## Selecting one of the crystals that contain calcium by formation energy

Which of 11 crystals that contain calcium has a formation energy of -1.975 eV/atom, within 0.080 eV/atom? I calculated the formation energy with PBEsol in VASP, one candidate at a time. Earlier calculations give the volume per atom of all candidates, as listed below.

| candidate | structure | volume per atom (Å³) |
|---|---|---|
| Ca2Ti3O8 | C2/m | 12.2 |
| CaZn3S4 | P3m1 | 21.5 |
| BaCa2Sn3O9 | P4/mmm | 13.4 |
| CaRu2AsP | I4mm | 16.7 |
| Sr2CaBi2 | P-3m1 | 37.5 |
| Ca2AuGe | Amm2 | 24.2 |
| Ca6Ti2CoNiO12 | R32 | 11.7 |
| Ca2MgPN | P4/mmm | 18.3 |
| SrCaZrPtO6 | Pmmm | 13.0 |
| Ca2MgAs2H4O10 | P-1 | 10.4 |
| CaLiAlHg | F-43m | 19.6 |

I relied on a trend seen in earlier results for crystals that contain calcium: where the volume per atom is larger, the formation energy is mostly higher as well.

A first run for CaLiAlHg gives -0.318 eV/atom.

The result lies above the target, so the next candidate was Ca2MgAs2H4O10, with a smaller volume per atom of 10.4 Å³. Its result is -1.952 eV/atom.

This is the crystal sought, with a value that matches -1.975 eV/atom within the tolerance.